# Tuning the density of Ga2SeS (R3m) by biaxial strain in the (0001) plane

We want the biaxial strain in the (0001) plane at which Ga2SeS (R3m) has a density of 4.44 g/cm³, with a tolerance of 0.01 g/cm³. Each run is an r2SCAN+D4 calculation in VASP 6.6.1. For this question, the set of allowed settings is fixed: -1, 0, +1 and +2 %.

At 0 %, the first run gives 4.51 g/cm³. The next run uses +2 % and gives 4.38 g/cm³. This choice follows from two facts: the value so far is too high, and stretching a crystal usually lowers its density. A straight line through the last two runs reaches the target at about +1.1 %. The nearest available setting is +1 %, and it gives 4.44 g/cm³. This is within the tolerance, so the search ends.

The runs described in this section appear in the table below, in the order in which they were carried out.

```
strain (%)  density (g/cm³)
0                      4.51
2                      4.38
1                      4.44
```